## Finding the biaxial strain in the (0001) plane that gives LaAl3C3 (P6_3/mmc) a chosen density

At which biaxial strain in the (0001) plane does the density of LaAl3C3 (P6_3/mmc) come to 4.65 g/cm³, within 0.02 g/cm³? The following runs with PBEsol in VASP settle this. The workflow can run calculations only at -2.4, -1.2, 0, +1.2 and +2.4 %.

We start at 0 % and obtain 4.56 g/cm³. So far the result is too low, and stretching a crystal usually lowers its density. The search therefore moves to -1.2 %, on the side that corrects this, and obtains 4.65 g/cm³. With that, the target is reached within the tolerance and the workflow stops.